## Strain along [0001] under uniaxial stress and the band gap of BN (wurtzite)

At which strain along [0001] under uniaxial stress does the band gap of BN (wurtzite) reach 5.085 eV, within 0.010 eV? Calculations with PBEsol+D3(BJ) in VASP answer this. Only the settings -3, -1.5, 0, +1.5 and +3 % are available for runs.

First, a run at 0 %. It gives 4.924 eV. The result falls short of the target. We need a second point to find the direction. At +3 % we get 4.879 eV. That step made things worse. The next run is on the other side, at -1.5 %, and gives 4.992 eV.

The direction was right, the step too short. A run at -3 % goes further and gives 5.086 eV. This matches the target within the tolerance, so the search ends after four runs. An interpolation between the runs gives about -2.98 % for exactly 5.085 eV.